Screening crystals of four elements by maximum zone-centre phonon frequency without LO shift

Which of 10 crystals of four elements has a maximum zone-centre phonon frequency without LO shift of 231 cm⁻¹, within 30 cm⁻¹? The maximum zone-centre phonon frequency without LO shift is calculated with PET-MAD-S 1.6 in UPET 0.3.1, one candidate at a time.

The table below lists the volume per atom of every candidate, taken from earlier calculations.

| candidate | volume per atom (Å³) |
|---|---|
| AlB3P2N2 (Amm2) | 10.1 |
| TaNb3Si3Ge (Pm) | 16.3 |
| Si4GeSnN8 (Pm) | 11.7 |
| TaSi3Ge3C (Cm) | 18.9 |
| VGaPb2O6 (P4/mmm) | 11.7 |
| AlGa2SbN2 (I-4m2) | 15.9 |
| GeAs2Te2S2 (I-4m2) | 24.7 |
| Na2AgBi3S6 (C2/m) | 23.4 |
| LiCdPdSn (F-43m) | 17.5 |
| BaSrTi2O6 (P4/mmm) | 12.3 |

To pick the next candidate, we use a trend seen in earlier results for crystals of four elements: a larger volume per atom mostly comes with a lower maximum zone-centre phonon frequency without LO shift.

We start with AlB3P2N2. Its maximum zone-centre phonon frequency without LO shift comes out as 897 cm⁻¹.

Too high. A larger volume per atom is needed, so Na2AgBi3S6 (23.4 Å³) is next, giving 256 cm⁻¹.

Since the result lies within the tolerance, the search is over and this crystal is the one sought.